Matching a set value of heat capacity at 300 K in a screen of crystals of three elements

The question addressed was which of 11 crystals of three elements attains a heat capacity at 300 K of 9.8 J/(K·mol of atoms), within 0.4 J/(K·mol of atoms). The heat capacity at 300 K was calculated successively for single candidates, using PET-OMAD-S with UPET.

For all candidates, the mean atomic mass was known beforehand. The values are given below.

| candidate | structure | mean atomic mass (u) |
|---|---|---|
| K4ICl3 | Pm-3m | 48.71 |
| CsBiSe2 | R-3m | 124.96 |
| Ca2MgPd2 | Immm | 63.46 |
| Cd4TeSe3 | Cm | 101.77 |
| Y3MgTl2 | P-3m1 | 116.63 |
| SiGeO4 | I4_1md | 27.45 |
| CdPb2S3 | P-3m1 | 103.83 |
| LuTi3H8 | Pm-3m | 27.22 |
| MgGeSe3 | R-3 | 66.77 |
| Sr4Se3S | Pm-3m | 77.43 |
| B6Sb5As | Cm | 62.38 |

In earlier results for crystals of three elements, candidates with a higher mean atomic mass mostly showed a higher heat capacity at 300 K as well. The search is directed accordingly.

A first calculation for MgGeSe3 gave 23.9 J/(K·mol of atoms). The value exceeds the target. Accordingly, LuTi3H8, whose mean atomic mass is lower at 27.22 u, was calculated next and yielded 9.8 J/(K·mol of atoms). This crystal is therefore the one that was sought, and the search is ended.